Screening crystals of space group I4_1/amd for a target effective electron mass

For 10 crystals of space group I4_1/amd I look for an effective electron mass of 1.210 mₑ, allowing 0.040 mₑ. The effective electron mass is calculated in VASP with r2SCAN, one candidate after another.

I list the band gap of each candidate as found in earlier calculations.

```
candidate  band gap (eV)
BaCu2O2             1.65
BiVO4               2.85
CaMoO4              4.18
CaCu2O2             1.72
LuVS4               0.81
LaVO4               3.41
BaAu2O2             1.98
ZrSiSe4             1.10
LiInO2              2.56
BaAg2O2             2.16
```

The choice is guided by a trend seen earlier for crystals of space group I4_1/amd. Where the band gap is larger, the effective electron mass is mostly larger as well.

A first calculation, for LiInO2, gives an effective electron mass of 0.308 mₑ. That is too low, so I turn to a crystal with a larger band gap: CaMoO4, whose band gap is 4.18 eV. It gives 1.207 mₑ. So this is the crystal the search was meant to find.